Lattice parameter a of Hg2TeSe (R3m) as a function of pressure

Target: a lattice parameter a of 4.387 Å ± 0.009 Å for Hg2TeSe (R3m). Setting varied: pressure. Method: Stillinger-Weber in LAMMPS. Runs are available only at 0, 1.5, 3 and 6 GPa.

At 0 GPa, the starting point, the result is 4.432 Å.

The last result is too high. Given that pressure usually shortens the lattice parameters, the search continues with 1.5 GPa. The result there is 4.386 Å.

The value falls inside the tolerance, and the search ends here.

Between the runs, the interpolated setting for exactly 4.387 Å is about 1.47 GPa.